Search among crystals that contain gallium for a target band gap

Candidates: 14 crystals that contain gallium. Target: a band gap of 2.370 eV, within 0.090 eV. Method PBEsol0, code PySCF 2.15.1, one candidate per run. The crystal structures had been relaxed beforehand with PBEsol. The table below lists the mean atomic mass already known for each candidate.

| candidate | mean atomic mass (u) |
|---|---|
| GaInSe2 (Pmn2_1) | 85.6 |
| GaAs (wurtzite) | 72.3 |
| Sc2GaN3 (P-3m1) | 33.6 |
| AlGa3Sb2As2 (P-4m2) | 78.7 |
| GaN (wurtzite) | 41.9 |
| GaIn2N3 (P-3m1) | 56.9 |
| GaIn3Sb2As2 (P3m1) | 100.9 |
| AlGa3As2P2 (P-4m2) | 56.0 |
| GaInS2 (Pmn2_1) | 62.2 |
| AlGaCdTe4 (I-4) | 102.8 |
| Ga3InAs4 (P-4m2) | 78.0 |
| Al2GaN3 (P-3m1) | 27.6 |
| ScGaIn2N4 (P3m1) | 50.0 |
| GaAlAs2 (P3m1) | 61.6 |

Earlier results for crystals that contain gallium show that those with a higher mean atomic mass mostly have a smaller band gap. This guides the choice.

For Ga3InAs4, the first candidate, the band gap comes out as 1.491 eV.

This is too low, so the next candidate has a lower mean atomic mass: GaIn2N3, with 56.9 u. It gives 1.877 eV.

The straight line through the last two results reaches the target at a mean atomic mass of about 30.0 u, and Al2GaN3 (27.6 u) is closest among those left. It gives 4.725 eV.

Linear estimate: mean atomic mass about 51.8 u. Nearest remaining candidate: ScGaIn2N4, at 50.0 u. Result: 2.202 eV.

From the last two points, a linear estimate points to a mean atomic mass of roughly 48.5 u. GaN, with 41.9 u, is the nearest candidate left. Its result is 3.694 eV.

The search ended without a match. The wanted crystal should have a mean atomic mass between 41.9 u and 50.0 u. None of the untried candidates lies in this interval. Closest: ScGaIn2N4, with 2.202 eV.